### Sc2SiGeO7 (Cm): biaxial strain in the (010) plane required for a given band gap

Question: at which biaxial strain in the (010) plane does the band gap of Sc2SiGeO7 (Cm) reach 4.28 eV, within 0.01 eV? Answered by calculations with PBE in GPAW. The admissible settings are 0, +0.8, +1.6 and +2.4 %, and no others.

Run 1 (0 %): 4.37 eV. Since the first run already sat at an end of the range and came out too high, every remaining candidate lies on one side of it. Next: +0.8 %. Result: 4.35 eV. Since the last step did not go far enough, the next run is further on, at +2.4 %. Result: 4.20 eV. Estimate (straight line, last two runs): +1.55 %. Available setting closest to it: +1.6 %, with 4.28 eV. This is within the tolerance, and the search ends.